**Which of the crystals that contain chlorine comes closest to the target density**

The question for this part of the work was which of 11 crystals that contain chlorine reaches a density of 3.67 g/cm³, within 0.08 g/cm³. We answered it with PBE+D3(BJ) calculations in VASP 6.6.1, one candidate after another. The mean atomic mass of every candidate is already known and is listed in the table below.

```
candidate      structure  mean atomic mass (u)
LiInCl4             R-3m                 43.93
RbKSeBr3Cl3          R3m                 61.07
Cs2SnPbBr3Cl3         Pm                 93.78
ZrTiP2Cl2           Pmm2                 45.32
CaMgCd2Cl8          P2/m                 47.73
NbAlSb2Cl2          P2/m                 72.38
Nb3Cl8             P-3m1                 51.12
ZrCl            wurtzite                 63.34
ZnCu2Cl6            C2/m                 45.02
CsPbBr2Cl         P4/mmm                107.07
Zr2AlPd3Cl2        I-4m2                 74.95
```

Among crystals that contain chlorine, a higher mean atomic mass has generally gone together with a higher density in earlier results, so the search was steered accordingly. The search opened with NbAlSb2Cl2, which gave 5.20 g/cm³. This is too high, so we turned next to a crystal with a lower mean atomic mass, namely ZnCu2Cl6, whose mean atomic mass is 45.02 u. It gave 3.63 g/cm³. This is the crystal that was sought, so the search ended here after two runs.